Calculations with HSE06 in VASP 6.6.1 are used to identify which of 10 crystals that contain aluminium reaches a transverse speed of sound of 4.30 km/s, within 0.10 km/s. The candidates are treated one at a time. Previous calculations have established the volume per atom of all the candidates, which are summarised in the table below.

| candidate | volume per atom (Å³) |
|---|---|
| Mg2AlGa3O8 (R-3m) | 10.144 |
| LaAlO3 (R-3c) | 10.834 |
| Sr2NbAlO6 (Fm-3m) | 11.739 |
| AlAgS2 (P3m1) | 18.354 |
| AlCdPS (R3m) | 22.515 |
| Mg2Al3GaO8 (R-3m) | 9.660 |
| AlCd2AgTe4 (I-42m) | 33.068 |
| NbAlPb2O6 (Fm-3m) | 11.987 |
| Ca2NbAlO6 (Fm-3m) | 11.218 |
| AlCdAgHgTe4 (I-4) | 33.025 |

Previous results for crystals that contain aluminium reveal that the volume per atom and the transverse speed of sound tend to move in opposite directions, those with a larger volume per atom mostly having a lower transverse speed of sound. This helps to narrow the search. The first calculation, for AlCdPS, yields 3.00 km/s. The last result lies below the target, which points to a crystal with a smaller volume per atom. NbAlPb2O6, at 11.987 Å³, produces 3.36 km/s. Since the value is too low, the next candidate should have a smaller volume per atom. Mg2Al3GaO8, with 9.660 Å³, gives 5.03 km/s. A linear estimate from the last two results gives a volume per atom of about 10.677 Å³. LaAlO3 is nearest among those left. Its volume per atom is 10.834 Å³, and it gives 3.93 km/s. Too low, then. Moving to a smaller volume per atom leads to Mg2AlGa3O8 (10.144 Å³), for which the calculation returns 4.34 km/s. With this value close to 4.30 km/s, the search has found its crystal after five runs.